Among 9 palladium vacancies in crystals that contain platinum, we look for one that reaches a defect formation energy of 1.1 eV, within 0.1 eV, calculating each candidate with PBEsol in VASP 6.6.1.

We know the maximum shift of a host atom of each candidate from earlier calculations, and the table shows these values.

```
candidate  crystal structure                                       defect  max. shift of a host atom (Å)
PdPtS4                     –          Pd vacancy, sheet, cell of 35 atoms                            0.6
Pd5PtSi3                Amm2   Pd vacancy (site 3 of 3), cell of 26 atoms                            0.2
PdPt3Si2                Amm2   Pd vacancy (site 1 of 2), cell of 35 atoms                            0.1
PdPtTe4               P2_1/c                 Pd vacancy, cell of 23 atoms                            0.1
PdPt3Si4                  Pm                 Pd vacancy, cell of 31 atoms                            0.2
PdPtSi2               P2_1/m                 Pd vacancy, cell of 31 atoms                            0.2
PdPtSe4               P2_1/c                 Pd vacancy, cell of 23 atoms                            0.3
PdPt                    R-3m                 Pd vacancy, cell of 31 atoms                            0.1
PdPtSi                  Amm2  Pd vacancy (11-fold site), cell of 26 atoms                            0.1
```

To choose among the candidates, the search uses what earlier results show for palladium vacancies in crystals that contain platinum, namely that a larger maximum shift of a host atom mostly comes with a higher defect formation energy.

The first candidate, the Pd vacancy in PdPtSi2, gives 1.8 eV. Too high, so we pick a crystal with a smaller maximum shift of a host atom, namely the Pd vacancy in PdPt3Si2 at 0.1 Å. It yields 1.2 eV. This value meets the target of 1.1 eV, so the search has found its crystal.